PBE+D3(BJ) calculations in VASP locate the strain along [100] under uniaxial stress that gives LaLuTe6 (Amm2) a density of 7.561 g/cm³, within 0.005 g/cm³. The available runs cover -2.4, -1.2, 0, +1.2 and +2.4 % and no settings in between.

At 0 %, the first run yields 7.547 g/cm³. The current result is too low, and stretching a crystal usually lowers its density. The search therefore tries −2.4 % next and obtains 7.596 g/cm³. The linear estimate from the last two runs puts the target near −0.7 %. We run the closest setting, −1.2 %, and get 7.571 g/cm³. The available settings do not include one that hits the target. Settings −1.2 % and 0 % are adjacent and their results enclose 7.561 g/cm³, but both miss the tolerance. Setting −1.2 % gives the closer value, 7.571 g/cm³. A straight line through the two results crosses the target at about −0.7 %.

The table below lists every run described above, in the order we made them.

| strain (%) | density (g/cm³) |
|---|---|
| 0 | 7.547 |
| −2.4 | 7.596 |
| −1.2 | 7.571 |